This page records a search for the share of Ga replaced by Al that gives Ga3As2P (Imm2) a lattice parameter b of 11.995 Å, within 0.001 Å. All runs were made with PET-OMat-S in UPET 0.3.1. Runs can be performed at the following settings only: 0, 16.7, 66.7, 83.3 and 100 %.

First, 16.7 % is tried. This gives 12.021 Å. This lies above the target. To see which way to go, a second run is made at 0 %, which gives 12.030 Å. A straight line through the last two runs reaches the target at about 65 %. The nearest available setting, 66.7 %, gives 12.001 Å. The last two runs are joined by a straight line, which meets the target at about 81 %. The nearest setting, 83.3 %, gives 11.997 Å. The last step went the right way but not far enough, so 100 % is tried next. It gives 11.995 Å. Since the tolerance is satisfied, the search stops at this point, after five runs.